The pressure required for a chosen minimum direct gap in Al3B5N8 (Imm2)

The problem is to find the pressure at which the minimum direct gap of Al3B5N8 (Imm2) reaches 2.339 eV, within 0.009 eV. Calculations with vdW-DF-C09 in SIESTA 5.4.2 are used to answer it. The structures on which these results rest had been relaxed with rev-vdW-DF2 beforehand. The search is restricted to the settings at which runs can be performed, namely 0, 1.5, 3 and 4.5 GPa.

At 0 GPa, the initial run gives 2.396 eV. The first run was made at the extreme setting, and the value obtained is too high. Only settings on one side remain, so 3 GPa is taken next. It gives 2.290 eV. A linear estimate from the last two results places the target near 1.6 GPa. We therefore run at 1.5 GPa, the nearest setting available, and obtain 2.335 eV. The result therefore meets the target within the tolerance. In total, three runs were needed.

The following table gathers the runs just described, arranged in the order in which they were performed.

```
pressure (GPa)  minimum direct gap (eV)
0                                 2.396
3                                 2.290
1.5                               2.335
```